For Ge (diamond), which share of Ge replaced by Si gives a Debye temperature of 582 K within 10 K? Calculations with Tersoff in LAMMPS 22 Jul 2025 answer this. We can run at 0, 37.5, 50, 87.5 and 100 % and at no other setting.

First run, at 87.5 %: 533 K.
Below target. We try 37.5 % to learn which way to move. It gives 431 K.
Wrong direction. We move to the other side, to 100 %. Result: 575 K.
That meets the target of 582 K within the tolerance. No further runs are needed.

For reference, each run is listed below in sequence.

\begin{tabular}{lr}
\hline
share replaced (\%) & elastic Debye temperature (K) \\
\hline
87.5 & 533 \\
37.5 & 431 \\
100 & 575 \\
\hline
\end{tabular}